Which of 9 crystals of space group R3 that contain oxygen has a minimum direct gap of 4.291 eV, within 0.070 eV? The minimum direct gap is calculated one candidate at a time with PBE0@PBE in GPAW. Before these calculations, all structures had been relaxed with PBE. We already have the mean atomic mass for every candidate, as follows.

```
candidate  mean atomic mass (u)
Li2NbSbO6                 32.45
KLiNb2O6                  32.78
ZnHgSn2O6                 59.94
Ta2AgHO6                  56.68
KLiTa2O6                  50.39
NbAgWO6                   53.40
K2BiSbO6                  50.49
LiTa2HO6                  46.58
Zn2GeSnO6                 41.81
```

For crystals of space group R3 that contain oxygen, a higher mean atomic mass mostly goes with a smaller minimum direct gap. The choice of candidate follows this. We start with K2BiSbO6, which gives 3.652 eV. Too low. Next is Zn2GeSnO6, whose mean atomic mass is lower at 41.81 u. The result is 4.183 eV. The result falls short of the target. We move to KLiNb2O6, with a lower mean atomic mass of 32.78 u, and get 5.203 eV. Result: none found. The search rule and the data collected place the mean atomic mass of the wanted crystal between 32.78 u and 41.81 u. Every candidate not yet tried lies outside this range. The closest value was Zn2GeSnO6's, at 4.183 eV.